For AlGa2BN4 (Pm), which biaxial strain in the (001) plane gives a minimum direct gap of 3.71 eV within 0.03 eV? Calculations with G0W0@PBE in VASP 6.6.1 answer this. Geometry relaxation was done with a different method, PBEsol, before these calculations. The calculations cover -3, -2, -1 and 0 %. No other settings are available.

First run, at -3 %: 3.36 eV. The first run used a setting at the end of the range. Its result was too low. Only settings on one side remain. The next run uses -2 %. It gives 3.54 eV. The last two points, joined by a straight line, hit the target near -1.1 %. Next run: -1 %. Result: 3.72 eV. This is within the tolerance. The search ends after three runs.